The goal is a mean nearest-neighbour distance of 2.0405 Å for MgSnBi2O6 (Cm), give or take 0.0010 Å. The question is what pressure gets there. We use PBE calculations in VASP to find out. Runs were possible at a fixed set of settings only. These were 0, 2.5, 5 and 7.5 GPa.

We start at 0 GPa. The result is 2.0510 Å.

The current value is too high. Here the physics helps, since pressure usually brings the atoms closer together. The next setting is therefore 2.5 GPa. It gives 2.0406 Å. That meets the target of 2.0405 Å, so the search is over.